## Screening crystals of space group R3 by maximum zone-centre phonon frequency without LO shift

This memo tracks a search through 11 crystals of space group R3 for a maximum zone-centre phonon frequency without LO shift of 605.1 cm⁻¹, within 20.0 cm⁻¹. Each candidate is run separately with PBE in the unnamed plane-wave code.

Each candidate's mean atomic mass is known beforehand and is listed here.

| candidate | mean atomic mass (u) |
|---|---|
| Zn2GeSnO6 | 41.81 |
| AlB2N3 | 15.10 |
| Ge3Sn3P8 | 58.70 |
| Al3GaS6 | 34.30 |
| Li2TaNbS6 | 48.01 |
| Ga7Sn | 75.85 |
| Hf3Ge3N8 | 61.82 |
| FeCuSn2O6 | 45.28 |
| Al3GaO6 | 24.67 |
| AlGaIn2Se6 | 80.02 |
| Al3GaSe6 | 62.45 |

Among crystals of space group R3, those with a higher mean atomic mass mostly have a lower maximum zone-centre phonon frequency without LO shift, judging by earlier results. That shapes which candidate we try.

The first candidate is AlGaIn2Se6, and its maximum zone-centre phonon frequency without LO shift comes out at 262.0 cm⁻¹.

Too low. Next is Li2TaNbS6, whose mean atomic mass is lower at 48.01 u, and it gives 441.6 cm⁻¹.

A straight line through the last two results puts the target at a mean atomic mass of about 18.87 u. Of the crystals left, AlB2N3 comes nearest, at 15.10 u, and it gives 1003.1 cm⁻¹.

A linear estimate from the last two points lands at about 38.43 u for mean atomic mass. The closest remaining candidate is Zn2GeSnO6 (41.81 u), which gives 663.5 cm⁻¹.

The straight line through the two most recent results hits the target at about 46.40 u in mean atomic mass. Nearest remaining is FeCuSn2O6, at 45.28 u, giving 552.6 cm⁻¹.

No hit this time. With a target of 605.1 cm⁻¹ and the rule we searched by, the mean atomic mass we need lies between 41.81 u and 45.28 u, and none of the untried candidates falls inside it. This is after five runs. The closest value on record is FeCuSn2O6's, 552.6 cm⁻¹.